Ionisation energy of Hf4Se3S5 (single layer) as a function of biaxial strain in its plane

Goal: find the biaxial strain in its plane at which Hf4Se3S5 (single layer) has an ionisation energy of 6.172 eV, within 0.020 eV. We use HSE06@PBE calculations in GPAW 26.7.0. Before these calculations, all structures had been relaxed with PBEsol. Values are available at -2.4, -1.2, 0, +1.2 and +2.4 %. Other settings have no entries.

The search begins at 0 %, with a result of 6.314 eV. The result is above the target. A second run at -2.4 % shows the direction. It gives 6.044 eV. A linear estimate from the last two runs gives about -1.3 %. We run at the nearest setting, -1.2 %, and get 6.185 eV. This is close enough to 6.172 eV. The search is complete.